Candidate search for a specified maximum zone-centre phonon frequency without LO shift among crystals of two elements

Calculations with r2SCAN in GPAW were run on one candidate at a time to find which of 16 crystals of two elements had a maximum zone-centre phonon frequency without LO shift of 129.5 cm⁻¹, within 10.0 cm⁻¹. For each candidate, bulk modulus was available from earlier calculations and is shown here.

<table>
<tr><th>candidate</th><th>structure</th><th>bulk modulus (GPa)</th></tr>
<tr><td>LaS</td><td>rock salt</td><td>85.1</td></tr>
<tr><td>ZrZn2</td><td>cubic Laves</td><td>113.2</td></tr>
<tr><td>TaAs</td><td>I4_1md</td><td>186.8</td></tr>
<tr><td>MgO</td><td>rock salt</td><td>166.3</td></tr>
<tr><td>LiHg</td><td>CsCl type</td><td>35.9</td></tr>
<tr><td>K3Bi</td><td>Fm-3m</td><td>14.0</td></tr>
<tr><td>CsF</td><td>rock salt</td><td>25.8</td></tr>
<tr><td>LaZn</td><td>CsCl type</td><td>49.3</td></tr>
<tr><td>CdSe</td><td>wurtzite</td><td>52.0</td></tr>
<tr><td>AlIr</td><td>CsCl type</td><td>249.7</td></tr>
<tr><td>NbAl</td><td>Cmmm</td><td>153.7</td></tr>
<tr><td>SrGa2</td><td>P6/mmm</td><td>47.2</td></tr>
<tr><td>CdPd2</td><td>cubic Laves</td><td>136.6</td></tr>
<tr><td>Li3Ag</td><td>Fm-3m</td><td>26.5</td></tr>
<tr><td>Al2Ir</td><td>antifluorite</td><td>151.2</td></tr>
<tr><td>Mg2Pd</td><td>antifluorite</td><td>62.9</td></tr>
</table>

Among crystals of two elements, a higher bulk modulus had mostly gone with a higher maximum zone-centre phonon frequency without LO shift in earlier results, and the choice was guided by this. AlIr was calculated first and gave 294.0 cm⁻¹. Being too high, the value called for a crystal with a lower bulk modulus. ZrZn2, at 113.2 GPa, was chosen and gave 267.6 cm⁻¹. The result was above the target, so the next candidate had a lower bulk modulus. This was CsF (25.8 GPa), which gave 123.9 cm⁻¹. This crystal met the tolerance, and the search ended with it. In total, three runs were made.